**Searching crystals of space group Pmc2_1 that contain germanium for a target lattice parameter c**

This search looks for a lattice parameter c of 5.9535 Å, within 0.0600 Å, among 12 crystals of space group Pmc2_1 that contain germanium, calculating one candidate at a time with PET-OMat-S in UPET 0.3.1. Known mean atomic masses of the candidates:

| candidate | mean atomic mass (u) |
|---|---|
| CoNiSiGe | 55 |
| TiPtGe2 | 97 |
| CoCuSiGe | 56 |
| Pd2SiGe | 78 |
| Pt2SiGe | 123 |
| ZrPtGe2 | 108 |
| Co4SiGe | 56 |
| GaCo4Ge3 | 65 |
| Ni2SiGe | 55 |
| VMoGe4 | 73 |
| CoAgGe2 | 78 |
| ZrCoGe2 | 74 |

For crystals of space group Pmc2_1 that contain germanium, earlier results show mean atomic mass and lattice parameter c mostly rising together. A higher mean atomic mass therefore points to a larger lattice parameter c.

First calculated is CoAgGe2: 5.6388 Å. This is too low, so the next candidate has a higher mean atomic mass: TiPtGe2, at 97 u. It gives 5.9596 Å. This is the crystal the search was looking for.